Which of the 10 crystals that contain silicon has a maximum zone-centre phonon frequency without LO shift of 446.60 cm⁻¹, within 20.00 cm⁻¹? We calculate the maximum zone-centre phonon frequency without LO shift of one candidate after another with PBEsol in VASP 6.6.1. What we know beforehand is the mean atomic mass of every candidate, listed here:

| candidate | mean atomic mass (u) |
|---|---|
| FeNiSi2 (Pmn2_1) | 42.7 |
| Si3GeSn2 (I-4m2) | 65.7 |
| SiO2 (Cc) | 20.0 |
| Si3GeC4 (P3m1) | 25.6 |
| Si3Ge3Sn2 (P3m1) | 67.4 |
| HfSi3O8 (Cmmm) | 32.6 |
| WSi3C4 (P3m1) | 39.5 |
| SiCO4 (Cmmm) | 17.3 |
| HfWSi (Ima2) | 130.1 |
| NiPdSi2 (Pmn2_1) | 55.3 |

Within crystals that contain silicon, those with a higher mean atomic mass have in earlier results mostly shown a lower maximum zone-centre phonon frequency without LO shift, so the mean atomic mass serves as a guide when choosing among the candidates.

The first candidate is Si3Ge3Sn2, whose maximum zone-centre phonon frequency without LO shift comes out at 399.02 cm⁻¹. The value is too low. A lower mean atomic mass should help, so we take Si3GeSn2, whose mean atomic mass is 65.7 u, and obtain 366.78 cm⁻¹. The result for Si3GeSn2 moved away from the target, against the rule of thumb, so the mean atomic mass is not all that counts. The search continues nonetheless. Since the result is below the target, we turn to a crystal with a lower mean atomic mass, namely NiPdSi2 (55.3 u). It gives 435.02 cm⁻¹. The search is thus finished after three runs, since this crystal is the one we set out to find.